## Search among crystals that contain nickel for a set Fermi velocity

Among 15 crystals that contain nickel, one with a Fermi velocity of 3.75 ×10⁵ m/s (tolerance 0.20 ×10⁵ m/s) is sought. The Fermi velocity is calculated candidate by candidate using PBE in VASP 6.6.1. Earlier calculations give the following volume per atom for the candidates:

```
candidate  structure  volume per atom (Å³)
LiNiSn2        P-3m1                 20.23
ZnCdFeNi        Pmm2                 14.39
NiPdGe2         Pmm2                 14.86
MnFeNiPt        P4mm                 13.38
NiPt2Ru       P4/mmm                 14.05
AlFeNiAg       F-43m                 13.80
AlNiCuAu       F-43m                 13.74
Co2NiAg       P4/mmm                 12.62
Co2NiRu         Pmm2                 11.68
NiSnPF        P4/mmm                 17.38
Ni2AuSn        F-43m                 15.28
NiPtRu2         P4mm                 13.57
VNi2Si          Pmm2                 11.66
InNi2Bi         Immm                 17.74
Mg2NiAu       P4/mmm                 16.12
```

For crystals that contain nickel, previous results suggest that the Fermi velocity is mostly higher when the volume per atom is larger, and the candidates are chosen with this in mind.

First, AlNiCuAu is calculated: 7.90 ×10⁵ m/s. As the result is too high, the search moves to a smaller volume per atom, choosing VNi2Si (11.66 Å³). This gives 2.60 ×10⁵ m/s. On a linear estimate, the target corresponds to a volume per atom near 12.11 Å³. Among the remaining crystals Co2NiRu is closest, at 11.68 Å³, and its result is 2.29 ×10⁵ m/s. Contrary to the rule of thumb, Co2NiRu takes the value further from the target. Evidently the volume per atom is not the only factor. As the result is too low, the search moves to a larger volume per atom, choosing NiPtRu2 (13.57 Å³). This gives 3.67 ×10⁵ m/s. This crystal is therefore the one that was looked for, and no further candidates need checking.